Biaxial strain in the (11-20) plane as a means to set the strain normal to the plane of Mg2SeS (R-3m)

This section finds the biaxial strain in the (11-20) plane at which Mg2SeS (R-3m) has a strain normal to the plane of 1.00 %, within 0.20 %. The runs use PET-OMat-S in UPET. The available runs are limited to -2.4, -1.2, +1.2 and +2.4 %.

At +1.2 %, the first run gives -0.66 %.

The result so far is too low. Since a crystal that is stretched in a plane usually gets thinner across it, the next setting is -2.4 %. It gives 1.47 %.

A straight line through the last two points crosses the target at about -1.6 %. The run at -1.2 %, the nearest setting, gives 0.69 %.

The best available setting is -1.2 %, with 0.69 %. It is not within the tolerance of the target, 1.00 %. The target falls between the results of the neighbouring settings -2.4 % and -1.2 %. Interpolating linearly between them gives about -1.7 %.